## Search for the biaxial strain in the (001) plane at which Fe2CoNi (P4/mmm) reaches a set volume per atom

The question is at which biaxial strain in the (001) plane the volume per atom of Fe2CoNi (P4/mmm) reaches 10.866 Å³, within 0.007 Å³. I answer it with PBEsol calculations in Quantum ESPRESSO. I can run the calculations only at the following settings: 0, +1, +2 and +3 %.

The first run, at 0 %, gives 10.811 Å³. The last run left the value too low. Given that stretching a crystal usually gives it more volume, the next setting should be +2 %. With it I get 10.907 Å³. I estimate the target at about +1.1 % with a straight line through the previous two runs. Running at +1 %, the nearest setting, I obtain 10.864 Å³. The result lies within the tolerance. I end the search after three runs.